# A search over the biaxial strain in the (110) plane for a wanted volume per atom of Cd2SiSnP4 (I-4)

The question here is which biaxial strain in the (110) plane gives Cd2SiSnP4 (I-4) a volume per atom of 22.239 Å³, to within 0.070 Å³. Calculations with PBEsol, run in the unnamed code, are used to answer it. We can perform runs at -2.4, -1.2, 0, +1.2 and +2.4 %, but at no other settings.

At 0 %, the starting point, the calculation gives 22.911 Å³. Because stretching a crystal usually gives it more volume, a result that is too high tells us which side to search next. The protocol takes -1.2 % and obtains 22.577 Å³. From the last two results a linear estimate of -2.4 % follows. The nearest available setting to this is -2.4 %, which gives 22.262 Å³. The result lies close enough to the target of 22.239 Å³, and the search stops after three runs.